The question is which pressure gives PbTiO3 (cubic perovskite) an electronic permittivity of 8.426, with a tolerance of 0.006. PBE calculations in VASP 6.6.1 settle it. Only the settings 0, 3, 6 and 12 GPa are available for calculation, and no values in between can be run.

Starting at 3 GPa, the result is 8.507.

That is too high, and one run does not show which way to go, so a second run follows at 12 GPa. It gives 8.427.

Since the result is within the tolerance, the search ends.